The question is: what biaxial strain in the (001) plane brings the minimum direct gap of HfSi2GeO8 (I-4m2) to 1.87 eV, to within 0.02 eV? The calculations use PBEsol in GPAW. Only the following settings can be used in a run: -3, -2, -1 and 0 %.

Starting at 0 %, the calculation gives 1.55 eV. The result of the first run, made at the edge of the range of settings, was below the target. This leaves settings on one side only. Of these, -1 % is run next, with the result 1.65 eV. A straight line through the last two runs reaches the target at about -3.2 %. The nearest available setting is -3 %, and it gives 1.87 eV. This lies within the tolerance around the target, and the search is complete after three runs.